Screening crystals that contain carbon by density

The aim is to find, among 12 crystals that contain carbon, a crystal whose density is 8.156 g/cm³ within 0.300 g/cm³. We use PBEsol in VASP and calculate one candidate at a time. For guidance, the table below gives the known mean atomic mass of each candidate.

| candidate | structure | mean atomic mass (u) |
|---|---|---|
| Ti2TaC3 | P-6m2 | 52.1 |
| Hf3TiC4 | Pmmm | 78.9 |
| TaVCN | R3m | 64.5 |
| HfCrC2 | P4/mmm | 63.6 |
| AlFe3C | Pm-3m | 41.3 |
| Ca3TiAs2C | P-6m2 | 47.1 |
| NbSi3C4 | P-4m2 | 28.2 |
| ScRh6C2S2 | Pm | 68.2 |
| Ta2Si3Ge3C2 | R3m | 68.8 |
| NbMoC2 | Pmm2 | 53.2 |
| HfV2CN2 | I4/mmm | 53.4 |
| In4CN3 | Pm-3m | 64.2 |

In earlier results for crystals that contain carbon, a higher mean atomic mass usually came with a higher density. The search makes use of this. For Hf3TiC4, the first candidate, the density is 11.215 g/cm³. Since the value is too high, we move to HfCrC2, which has a lower mean atomic mass (63.6 u). The result is 10.057 g/cm³. From the last two results, a linear estimate suggests a mean atomic mass of about 38.5 u. We take AlFe3C, the nearest remaining crystal at 41.3 u, and get 6.702 g/cm³. A straight line through the last two results puts the target at a mean atomic mass of about 51.0 u. Of the crystals left, Ti2TaC3 comes nearest, at 52.1 u, and gives 7.094 g/cm³. This is too low, so we go to a crystal with a higher mean atomic mass: HfV2CN2, whose mean atomic mass is 53.4 u. It gives 9.064 g/cm³. This is too high, so we go to a crystal with a lower mean atomic mass: NbMoC2, whose mean atomic mass is 53.2 u. It gives 8.235 g/cm³. This crystal is the one we were looking for.